Dependence of the basal-plane product of resistivity and mean free path of Sb (R-3m) on pressure

Aim: to find the pressure at which the basal-plane product of resistivity and mean free path of Sb (R-3m) reaches 60.6 ×10⁻¹⁶ Ω m², within 0.6 ×10⁻¹⁶ Ω m². Method: LDA calculations in SIESTA. The protocol allows calculations at 0, 0.5, 1 and 2 GPa and at no intermediate or further settings.

The first run is made at 1 GPa and gives 50.1 ×10⁻¹⁶ Ω m². With the result below the target and only one point available, a probe at 2 GPa follows and yields 47.8 ×10⁻¹⁶ Ω m². Wrong direction. A run on the opposite side, at 0.5 GPa, returns 54.5 ×10⁻¹⁶ Ω m². The change was in the right sense but too small. A run further along, at 0 GPa, yields 60.7 ×10⁻¹⁶ Ω m². The value is within the tolerance, which ends the search after four runs.

For reference, the complete set of runs is given below in the order of execution.

```json
[
  {"pressure (GPa)": 1, "basal-plane product of resistivity and mean free path (×10⁻¹⁶ Ω m²)": 50.1},
  {"pressure (GPa)": 2, "basal-plane product of resistivity and mean free path (×10⁻¹⁶ Ω m²)": 47.8},
  {"pressure (GPa)": 0.5, "basal-plane product of resistivity and mean free path (×10⁻¹⁶ Ω m²)": 54.5},
  {"pressure (GPa)": 0, "basal-plane product of resistivity and mean free path (×10⁻¹⁶ Ω m²)": 60.7}
]
```